The task is to find, among 12 crystals of three elements, a crystal whose bulk modulus is 38.35 GPa, with a tolerance of 6.00 GPa. Each candidate is calculated in turn using PET-MAD-S 1.6 in UPET 0.3.1. For each candidate, the mean nearest-neighbour distance is already known from previous calculations. These values are collected below.

```
candidate         mean nearest-neighbour distance (Å)
In4B3P7 (R3m)                                   2.201
Ga2Pt6Ge (P-6)                                  2.491
BeHgS2 (P4/mmm)                                 2.571
HfTiN2 (P4/mmm)                                 2.204
Li2AlRh (F-43m)                                 2.580
ZrVRu (P-62m)                                   2.612
Ta2NbN3 (P-62c)                                 2.074
Hf3TiN4 (Cmmm)                                  2.224
ZnAlPd4 (Pmn2_1)                                2.561
Li3TlSe3 (Pm-3m)                                2.778
HfSiC2 (P3m1)                                   1.984
PdIrGe (P4/nmm)                                 2.401
```

Among crystals of three elements, a larger mean nearest-neighbour distance has mostly gone together with a lower bulk modulus in earlier results, and this is used to choose among the candidates.

For the first candidate, BeHgS2, the bulk modulus comes out at 86.65 GPa. The result is above the target. We therefore move to a larger mean nearest-neighbour distance and take Li3TlSe3 (2.778 Å), which gives 37.63 GPa. This crystal meets the requirement, and the search is complete.